The aim is to find which of 10 crystals of space group R-3m that contain hydrogen has an elastic constant C12 of 36 GPa, within 3 GPa. The elastic constant C12 is calculated for one candidate at a time with PET-OMat-S in UPET 0.3.1. The candidates and their formation energies, taken from earlier calculations, are as follows.

```
candidate  formation energy (eV/atom)
ZrNbH4                         -0.413
LaNdH6                         -0.579
LaCeH6                         -0.543
NbSnH4                          0.154
LaLuH6                         -0.558
LaScH4                         -0.593
ZrHfV2H8                       -0.342
LaGdH6                         -0.586
HfPbH6                          0.118
TiNbH4                         -0.382
```

For crystals of space group R-3m that contain hydrogen, a higher formation energy has in earlier results usually been accompanied by a higher elastic constant C12. The next candidate was selected accordingly. The search begins with LaGdH6, which gives 44 GPa. This result is too high, so a crystal with a lower formation energy is taken next: LaScH4, with -0.593 eV/atom. It gives 38 GPa. The search concludes with LaScH4, whose value of 38 GPa meets the target after two runs.